Which of 11 crystals of space group Imma has a band gap of 3.139 eV, within 0.100 eV? We calculate the band gap with PBE in GPAW, one candidate at a time. Earlier calculations give the formation energy of each candidate, as the following table lists.

\begin{tabular}{lr}
\hline
candidate & formation energy (eV/atom) \\
\hline
GeSeS & -0.149 \\
LiCuAu & -0.275 \\
Ge2SnN4 & 0.215 \\
ZrVMn & -0.204 \\
GaTlAu & -0.067 \\
TaNbSe5 & -0.431 \\
CaZrO3 & -3.289 \\
Cd2SnO4 & -1.313 \\
LiBiI4 & -0.855 \\
BaZrO3 & -3.288 \\
Ge2SiN4 & -0.240 \\
\hline
\end{tabular}

The choice of the next candidate follows a trend seen in earlier results for crystals of space group Imma: a higher formation energy mostly comes with a smaller band gap. We take GaTlAu first and obtain a band gap of 0.000 eV. This result is too low, so we turn to a crystal with a lower formation energy: BaZrO3, whose formation energy is −3.288 eV/atom. It gives 3.138 eV. The crystal therefore satisfies the condition, and the search stops here.